# Target longitudinal speed of sound among crystals that contain niobium

Which of 15 crystals that contain niobium has a longitudinal speed of sound of 2.76 km/s, within 0.10 km/s? Candidates are calculated one at a time with PET-OMat-S in UPET 0.3.1.

Earlier calculations give the mean nearest-neighbour distance of each candidate:

| candidate | structure | mean nearest-neighbour distance (Å) |
|---|---|---|
| Ta2NbMoP4 | P3m1 | 2.52 |
| Nb3VO8 | Cmmm | 2.03 |
| TaNbAgMo3 | Cmm2 | 2.77 |
| Ta3Nb2VN6 | P-6 | 2.07 |
| NbW5 | Cmmm | 2.75 |
| HfNb2N3 | P2/m | 2.21 |
| K3NbSe4 | R3c | 2.78 |
| Nb3IrSi4 | Pm | 2.53 |
| Nb3AlCuMo3 | Pmm2 | 2.59 |
| HfNb2O6 | P4_2/mnm | 2.04 |
| ZrNb3N4 | R-3m | 2.24 |
| TaNb3O8 | Cmmm | 2.03 |
| TaNb5P6 | Amm2 | 2.55 |
| TaNbCN | Pmma | 2.22 |
| NbWSi4 | Cmmm | 2.66 |

Within crystals that contain niobium, candidates with a larger mean nearest-neighbour distance have mostly shown a lower longitudinal speed of sound in earlier results, which directs the selection.

Starting with Nb3IrSi4, the result is 5.74 km/s. Next, with a larger mean nearest-neighbour distance: K3NbSe4 (2.78 Å), giving 2.77 km/s. With this crystal the target 2.76 km/s is met, and the search ends after two runs.